Setting the volume per atom of Pd (fcc) by isotropic strain

Task: find the isotropic strain at which the volume per atom of Pd (fcc) reaches 14.62 Å³, within 0.09 Å³. Calculations use PBEsol in the unnamed plane-wave code. The calculations cover -3, -2.5, -2, -1.5, -1, -0.5, 0, +0.5, +1, +1.5, +2, +2.5 and +3 %. No other settings are available.

Start at +1 %. Result: 15.02 Å³. It is known that a stretched lattice has more volume per atom. The value is too high, so −1.5 % is the next setting. It gives 13.93 Å³. A linear estimate puts the target near +0.08 %. The run at 0 %, the nearest available, gives 14.58 Å³. That meets the target of 14.62 Å³ within the tolerance. No further runs are needed.